The question is which of 10 crystals of space group Cmmm that contain molybdenum has a phonon-limited resistivity at 300 K of 16.11 μΩ cm, to within 0.40 μΩ cm. We answer it with r2SCAN calculations in the unnamed code, one candidate at a time.

We collect the Drude plasma energy of the candidates, taken from earlier calculations, in the following table.

```
candidate  Drude plasma energy (eV)
TiTaMo4                        6.42
Co2WMo                         6.57
WMoSi2Ge2                      2.39
TaWMo4                         6.82
NbMo                           8.18
TaCo2Mo                        6.37
Ta5Mo                          6.76
NbCo2Mo                        6.79
HfTaMo4                        6.33
TaNbMo4                        6.98
```

Among crystals of space group Cmmm that contain molybdenum, a higher Drude plasma energy mostly goes with a lower phonon-limited resistivity at 300 K in earlier results. We use this trend to choose the next candidate.

The first candidate, TiTaMo4, gives 6.20 μΩ cm.

To bring the value up, we select WMoSi2Ge2, whose Drude plasma energy of 2.39 eV is lower, and obtain 16.05 μΩ cm.

This crystal meets the requirement, and no further candidates need checking.